At which strain along [100] under uniaxial stress does ZrTi3Nb2N6 (P4/mmm) have a density of 6.75 g/cm³, within 0.01 g/cm³? To find out, we run PBEsol calculations in VASP 6.6.1 at several settings. Calculations are available only at 0, +1.5, +3 and +4.5 %, so the answer has to be chosen from among these settings.

We begin at +4.5 % and obtain 6.72 g/cm³. As the value we have is too low, we use the fact that stretching a crystal usually lowers its density to decide where to go next. This points to +1.5 %, for which the calculation gives 6.81 g/cm³. A straight line through the last two runs reaches the target at about +3.5 %. The nearest available setting is +3 %, which gives 6.77 g/cm³. Although 6.75 g/cm³ falls between the results for the neighbouring settings +3 % and +4.5 %, neither of them comes within the tolerance, so the search ends without a match. Of the two, +3 % comes closest with 6.77 g/cm³, and interpolating linearly between them puts the target near +3.6 %.